# Search for a target effective hole mass among crystals that contain gallium

This record addresses the following question: which of 8 crystals that contain gallium has an effective hole mass of 0.25 mₑ, within 0.02 mₑ? The effective hole mass is calculated for one candidate at a time with PBE in ABINIT. Each candidate's band gap has already been calculated. The values are given in the table below.

| candidate | band gap (eV) |
|---|---|
| Al3GaP4 (P-43m) | 1.67 |
| AlGa2AsPN (C222_1) | 0.70 |
| Al2GaIn2P5 (Cm) | 1.48 |
| Al5GaN6 (P31m) | 3.63 |
| Al5GaN6 (P3m1) | 3.33 |
| GaP (wurtzite) | 1.29 |
| Ga8As7P (Cm) | 0.30 |
| GaN (rock salt) | 0.40 |

The search draws on a tendency seen in earlier results for crystals that contain gallium, where those with a larger band gap mostly also have a larger effective hole mass.

1. The search starts with Al5GaN6 (P31m), which gives 0.69 mₑ.
2. To bring the result down, a crystal with a smaller band gap is chosen, namely Al3GaP4 at 1.67 eV, and it yields 0.31 mₑ.
3. A straight line through the last two results puts the target at a band gap of about 1.36 eV. Of the remaining candidates, GaP comes nearest (1.29 eV) and gives 0.24 mₑ.

The result is close enough to 0.25 mₑ, so this is the crystal that was looked for. The search took three runs.